Calculations with rVV10 in the unnamed plane-wave code were used to locate the biaxial strain in the (0001) plane at which the maximum zone-centre phonon frequency without LO shift of ZrS2 (R-3m) came to 339.02 cm⁻¹, within 0.80 cm⁻¹. Only the settings -1, -0.5, 0, +0.5 and +1 % were available for the calculations.

The starting point was 0 %, with a result of 331.62 cm⁻¹. The result fell short of the target. Since one run could not indicate the direction, a further run followed at +1 %, which gave 323.98 cm⁻¹.

A linear estimate based on the last two runs gave about −0.97 %, and the next calculation was made at the nearest setting, −1 %. It gave 339.27 cm⁻¹. The result was accordingly accepted as matching the target of 339.02 cm⁻¹, and the search was stopped.